For 10 crystals of two elements, the density is calculated with rSCAN in GPAW 26.7.0, candidate by candidate, until one reaches 10.34 g/cm³ within 0.20 g/cm³. Each candidate's mean atomic mass is available in advance and appears in the table below.

<table>
<tr><th>candidate</th><th>structure</th><th>mean atomic mass (u)</th></tr>
<tr><td>YTe</td><td>rock salt</td><td>108</td></tr>
<tr><td>CdS</td><td>rock salt</td><td>72</td></tr>
<tr><td>GeC</td><td>rock salt</td><td>42</td></tr>
<tr><td>InC</td><td>rock salt</td><td>63</td></tr>
<tr><td>PdSb</td><td>NiAs type</td><td>114</td></tr>
<tr><td>CuTe</td><td>rock salt</td><td>96</td></tr>
<tr><td>ZrAl3</td><td>I4/mmm</td><td>43</td></tr>
<tr><td>ZnAu</td><td>CsCl type</td><td>131</td></tr>
<tr><td>NbC</td><td>rock salt</td><td>52</td></tr>
<tr><td>LaP</td><td>rock salt</td><td>85</td></tr>
</table>

The choice of candidate follows a trend from earlier results for crystals of two elements: where the mean atomic mass is higher, the density is mostly higher as well.

For CdS, the first candidate, the result is 5.94 g/cm³. Since the value is below the target, a crystal with a higher mean atomic mass is chosen next. This is YTe, at 108 u, and it gives 6.15 g/cm³. The result lies below the target. Next is ZnAu, whose mean atomic mass of 131 u is higher, and the calculation gives 13.90 g/cm³. Linear estimate from the last two results: a mean atomic mass of about 120 u. Nearest candidate left: PdSb, with 114 u, giving 9.18 g/cm³. Result of the search: no match. Over four runs, the computed values together with the search rule have placed the expected mean atomic mass between 114 u and 131 u, and no untried candidate is in that range. The closest value obtained is 9.18 g/cm³ for PdSb.